The pressure giving a density of 5.963 g/cm³ ± 0.020 g/cm³ for ZrO2 (P2_1/c) is sought. Runs are made with PBEsol in VASP 6.6.1. Only the settings 0, 3, 6 and 12 GPa are available for calculation.

Run 1, at 0 GPa: 5.856 g/cm³.
The value so far is too low. Since pressure raises the density, the next setting was taken on the side this indicates: 6 GPa, which gave 6.099 g/cm³.
A straight line through the last two runs reaches the target at about 2.6 GPa. The nearest available setting, 3 GPa, gives 5.972 g/cm³.
The result lies within the tolerance of the target, so the search was ended after three runs.